Task: find which of 10 germanium vacancies has a defect formation energy of 6.469 eV, within 0.200 eV. The defect formation energy is calculated for one candidate at a time with MACE-MPA-0 in MACE. Earlier calculations give the outward shift of the neighbours of each candidate:

<table>
<tr><th>candidate</th><th>crystal structure</th><th>defect</th><th>mean outward shift of neighbours (Å)</th></tr>
<tr><td>Si2GeN4</td><td>Cc</td><td>Ge vacancy, cell of 27 atoms</td><td>0.07</td></tr>
<tr><td>SiGeSn2</td><td>P3m1</td><td>Ge vacancy (next to 4 Si), cell of 31 atoms</td><td>-0.63</td></tr>
<tr><td>Ti2SiGe</td><td>Pmmm</td><td>Ge vacancy, cell of 31 atoms</td><td>-0.05</td></tr>
<tr><td>Si5Ge2</td><td>R3m</td><td>Ge vacancy (site 3 of 4), cell of 41 atoms</td><td>-0.26</td></tr>
<tr><td>Si5Ge</td><td>I-4m2</td><td>Ge vacancy, cell of 29 atoms</td><td>-0.31</td></tr>
<tr><td>SiGeSn</td><td>P3m1</td><td>Ge vacancy (next to 1 Ge and 3 Sn), cell of 23 atoms</td><td>-0.35</td></tr>
<tr><td>Ge3N4</td><td>Fd-3m</td><td>Ge vacancy (6-fold site), cell of 27 atoms</td><td>0.16</td></tr>
<tr><td>FeGe</td><td>P2_13</td><td>Ge vacancy, cell of 31 atoms</td><td>-0.05</td></tr>
<tr><td>Si9Ge</td><td>I-4m2</td><td>Ge vacancy, cell of 49 atoms</td><td>-0.32</td></tr>
<tr><td>Ge5SnN8</td><td>F-43m</td><td>Ge vacancy (6-fold site), cell of 27 atoms</td><td>0.21</td></tr>
</table>

Earlier results for germanium vacancies indicate that those with a larger outward shift of the neighbours mostly have a higher defect formation energy, and the search uses this.

Run 1: the Ge vacancy in FeGe, giving 1.282 eV. Next, with a larger outward shift of the neighbours: the Ge vacancy in Ge5SnN8 (0.21 Å), giving 6.331 eV. With this crystal the target 6.469 eV is met, and the search ends after two runs.